At which pressure does the mean nearest-neighbour distance of MoC (WC type) come to 2.1931 Å, to within 0.0020 Å? This is answered here by CHGNet 0.3.0 calculations using the chgnet package. Only the settings 0, 5, 10, 15 and 20 GPa can be used for runs.

Starting at 0 GPa, the calculation yields 2.1996 Å. A value that is too high has been obtained up to this point. Given that pressure usually brings the atoms closer together, the next run is made at 5 GPa. The result is 2.1932 Å. With this result inside the tolerance, the search is complete after two runs.